Finding a given effective electron mass among crystals that contain zirconium

Which of 12 crystals that contain zirconium comes to an effective electron mass of 0.6 mₑ, give or take 0.1 mₑ? To find out, PBE calculations in Quantum ESPRESSO are run for one candidate at a time. For each candidate the band gap is already known from earlier calculations, and these values are collected in the following table.

| candidate | structure | band gap (eV) |
|---|---|---|
| Zr3HfO8 | C2/c | 4.14 |
| Sr2ZrSnO6 | P4/mbm | 2.71 |
| SrZrAl2O6 | P4/mmm | 1.74 |
| MgZrTa2O8 | Cm | 3.31 |
| Zr3HfO8 | P2 | 4.31 |
| Li2ZrO3 | C2/c | 3.91 |
| MgZrO3 | cubic perovskite | 0.70 |
| BaZr2SnO6 | Pmm2 | 2.93 |
| ZrHf2SiO8 | P2 | 3.72 |
| PbZrO3 | cubic perovskite | 2.34 |
| ZrCuAgS3 | Cmcm | 0.53 |
| Zr2HfTiO8 | P-4m2 | 2.31 |

Among crystals that contain zirconium, a larger band gap has generally gone together with a larger effective electron mass in earlier results, which helps to decide which candidate to try. The crystal MgZrTa2O8 comes first, and its effective electron mass turns out to be 1.4 mₑ. As the result is too high, the search moves to a smaller band gap and takes MgZrO3 (0.70 eV), which comes out at 0.2 mₑ. The last two results, taken on a straight line, point to a band gap of about 1.57 eV, so SrZrAl2O6 is chosen, whose band gap of 1.74 eV is closest among those left. It gives 0.6 mₑ. This result lies within the tolerance, and the crystal is the one sought.